**Which value of the pressure gives BiFeO3 (R3c) the wanted mean nearest-neighbour distance**

At which pressure does the mean nearest-neighbour distance of BiFeO3 (R3c) come to 2.0474 Å, within 0.0005 Å? We answered this with PBEsol+U calculations in SIESTA. Only 0, 1.5, 3, 4.5 and 6 GPa are available as settings for the runs.

Starting at 3 GPa, we obtain 2.0461 Å.

It is known that pressure usually brings the atoms closer together. The result so far was too low, so the next setting was 0 GPa. This gave 2.0510 Å.

A straight line through the last two runs points to about 2.2 GPa. The run at 1.5 GPa, the nearest setting, gives 2.0486 Å.

1.5 GPa and 3 GPa are adjacent settings, and the target of 2.0474 Å falls between their results. Neither result lies within the tolerance. The search therefore ends without a match. The nearest result is 2.0486 Å, from 1.5 GPa. By linear interpolation, the target would be reached near 2.2 GPa.